The task is to pick out, from 9 films that contain gallium, one with an ionisation energy of 7.041 eV within 0.020 eV. The candidates are calculated singly with LDA in CP2K. Before these calculations, we relaxed all structures with PBEsol. The table below collects the band gap of each candidate, taken from earlier calculations.

| candidate | crystal structure | film | band gap (eV) |
|---|---|---|---|
| AlGaO3(0001) | R-3 | 17.7 Å | 3.7 |
| AlGa2InSb4(11-20) | P3m1 | 11.0 Å | 0.9 |
| AlGa4P2N3(11-20) | R3m | 6.8 Å | 1.2 |
| GaIn3Te4(100) | I-42m | 8.3 Å | 0.4 |
| VGaC2(11-20) | P6_3mc | 4.9 Å | 0.3 |
| GaP(110) | zinc blende | 21.1 Å | 0.9 |
| Ga3In2As3P2(010) | Imm2 | 4.1 Å | 1.1 |
| AlGa2In2As5(11-20) | R3m | 6.2 Å | 0.3 |
| GaInSb2(11-20) | P3m1 | 6.7 Å | 0.5 |

In earlier results for films that contain gallium, those with a larger band gap have tended to show a higher ionisation energy, and we use that to choose the next candidate. Our first calculation, for AlGa2InSb4(11-20), gives 4.904 eV. Too low. Going to a larger band gap, we tried AlGaO3(0001) (3.7 eV) and got 7.033 eV. That matches the target of 7.041 eV, so this crystal is our answer and the search is done.